**Finding a crystal with a chosen band gap among crystals with the zinc-blende structure**

This search goes through 11 crystals with the zinc-blende structure to find one with a band gap of 2.23 eV within 0.09 eV. The calculations use PBE+SOC in Elk 10.4.9, one crystal at a time. Before these calculations, all structures were relaxed with PBEsol.

Each candidate's mean atomic mass, which is known beforehand, is given below.

| candidate | mean atomic mass (u) |
|---|---|
| AlSb | 74 |
| CdSe | 96 |
| InP | 73 |
| BeSe | 44 |
| GaSb | 96 |
| InN | 64 |
| InSb | 118 |
| ZnSe | 72 |
| BeTe | 68 |
| InAs | 95 |
| ZnS | 49 |

In earlier results for crystals with the zinc-blende structure, crystals with a higher mean atomic mass were mostly found to have a smaller band gap. This is taken into account when selecting the next candidate. Starting with AlSb, we obtain a band gap of 1.02 eV. This is too low, so a crystal with a lower mean atomic mass is next: BeSe, whose mean atomic mass is 44 u. It gives 2.47 eV. Following a straight line through the last two results, the target should lie near a mean atomic mass of 49 u. The closest remaining candidate, ZnS at 49 u, gives 2.20 eV. This crystal therefore meets the requirement, which completes the search.